Using GPAW at the PBEsol level, we calculate the band gap of 14 crystals of space group P3_121 one at a time until a value of 3.132 eV, within 0.200 eV, is found.

The volume per atom of each candidate, known from earlier calculations, is listed below.

| candidate | volume per atom (Å³) |
|---|---|
| SiSe2 | 24.76 |
| Te | 31.71 |
| AlNO4 | 9.83 |
| CO2 | 7.14 |
| BaCoO2 | 15.94 |
| In2O3 | 12.17 |
| B2O3 | 9.07 |
| AlPO4 | 13.17 |
| InPO4 | 14.07 |
| BaHgO2 | 19.50 |
| BaZnO2 | 16.63 |
| SiS2 | 21.07 |
| CdSe | 24.36 |
| Se | 23.89 |

The choice of candidates is guided by the observation, from earlier results for crystals of space group P3_121, that a larger volume per atom tends to coincide with a smaller band gap.

We begin with SiSe2, for which the band gap is 1.411 eV. With the value too low, a smaller volume per atom is sought, and SiS2 (21.07 Å³) is selected. It returns 2.207 eV. A straight line through the last two results places the target at a volume per atom of about 16.78 Å³. Of the remaining candidates, BaZnO2 (16.63 Å³) comes closest and gives 2.360 eV. As this falls short of the target, a crystal with a smaller volume per atom is chosen next: InPO4, with 14.07 Å³, which gives 3.170 eV. The target is reproduced within the tolerance, and this crystal is accordingly selected.